Finding the share of Fe replaced by Mn at which Fe2CoNi2 (Cm) reaches a target lattice parameter a

At which share of Fe replaced by Mn does the lattice parameter a of Fe2CoNi2 (Cm) come to 8.3680 Å, within 0.0008 Å? This was determined from PBE calculations in the unnamed code. Only the settings 0, 7.14, 16.67 and 25 % are accessible in the present set of runs.

A first calculation at 7.14 % results in 8.3659 Å.

To establish a direction after this too-low value, we calculated at 16.67 %, obtaining 8.3680 Å.

The result agrees with the target of 8.3680 Å within the tolerance, so the search stopped here.